**Search over strain along [010] under uniaxial stress for the transverse strain of CaLa2TiO6 (P2_1/c)**

For CaLa2TiO6 (P2_1/c), the strain along [010] under uniaxial stress giving a transverse strain of -0.24 %, within 0.05 %, was sought. The runs used LDA in CP2K. Runs were available for -1.5, -0.75, +0.75 and +1.5 %, and only for these.

At -1.5 %, the starting point, the result was 0.51 %. -0.75 % was run next and gave 0.25 %. It lay on the side indicated by physics, since a crystal that is stretched in one direction usually shrinks across it and the value so far had been too high. From the last two runs, a linear estimate placed the target near +0.66 %. Since +0.75 % was the closest available setting, it was used, giving -0.25 %. With this the target of -0.24 % was met within the tolerance, and the search stopped.